## Finding the strain along [110] under uniaxial stress that gives Ga4SbAs3 (P-43m) a chosen volume per atom

The aim is to find the strain along [110] under uniaxial stress at which Ga4SbAs3 (P-43m) has a volume per atom of 24.31 Å³, to within 0.04 Å³. Each trial setting is calculated with PBEsol using VASP 6.6.1. Runs are available at -3, -1.5, 0, +1.5 and +3 % and at no other settings.

The first run, at 0 %, gives 24.12 Å³. The value obtained so far is too low. Since stretching a crystal usually gives it more volume, the next run uses +3 %, which gives 24.49 Å³. The linear estimate from the last two runs is about +1.5 %. The nearest setting we can use is +1.5 %, and it gives 24.30 Å³. That is within the tolerance, and the search stops here, after three runs in total.